At which pressure does ZrTaN2 (P3m1) reach a mean nearest-neighbour distance of 2.0183 Å, within 0.0007 Å? This is determined by calculations with optB88-vdW in CP2K 2026.2. Calculations are available only at 0, 1.5, 3, 4.5 and 6 GPa.

The search starts at 3 GPa, which gives 2.0205 Å. 6 GPa is chosen next. The value so far is too high, and pressure usually brings the atoms closer together. The run with 6 GPa gives 2.0133 Å. The last two runs, joined by a straight line, give an estimate of 3.9 GPa. At 4.5 GPa, the nearest setting available, the result is 2.0168 Å. Result: no setting within the tolerance. Neighbouring settings 3 GPa and 4.5 GPa give values on either side of 2.0183 Å. The nearer one is 4.5 GPa, at 2.0168 Å. Interpolating linearly, 2.0183 Å would be reached at about 3.9 GPa.